This memo tracks a search over 12 crystals of space group P-43m that contain platinum. Target lattice parameter a: 5.9388 Å, within 0.0400 Å. Runs use PBEsol in the unnamed code, one crystal at a time. The search starts from the known mean atomic mass of each crystal, listed here.

| candidate | mean atomic mass (u) |
|---|---|
| Ti4Pt4SiGe3 | 101.48 |
| Ti4NiPt3Ge4 | 93.83 |
| Ti4Ni3PtGe4 | 71.10 |
| La4Pt4Bi3Sb | 173.72 |
| Pt4Si5Ge3 | 94.89 |
| Ga3In5Pt4 | 130.30 |
| La4Pt4BiSb3 | 159.19 |
| Y4Pt4GeSn3 | 130.39 |
| YSc3Pt4Bi4 | 153.33 |
| Zr4PdPt3Ge4 | 112.26 |
| Sc4PdPt3Sb4 | 113.21 |
| AlGa7Pt4 | 107.95 |

Guide for the choice: among crystals of space group P-43m that contain platinum, a higher mean atomic mass has mostly come with a larger lattice parameter a in earlier results.

1. Run 1 is La4Pt4Bi3Sb. The lattice parameter a comes out at 6.8413 Å.
2. Above target. Next candidate: Ti4Pt4SiGe3, whose mean atomic mass is lower at 101.48 u. Result: 5.8997 Å.

This is the crystal in question, and the search is done.